Looking for the strain along [1-100] under uniaxial stress that gives SrGa2 (P6/mmm) a density of 4.996 g/cm³ (within 0.006 g/cm³). Using PET-MAD-S 1.6 in UPET 0.3.1. Settings are limited to -4.5, -3, -1.5 and 0 %. Other values cannot be run.

Initial setting 0 %. Got 4.955 g/cm³.
The result is too low. From physics, stretching a crystal usually lowers its density. So the search goes to −1.5 %. It gives 4.999 g/cm³.
Close enough to 4.996 g/cm³. Search done after two runs.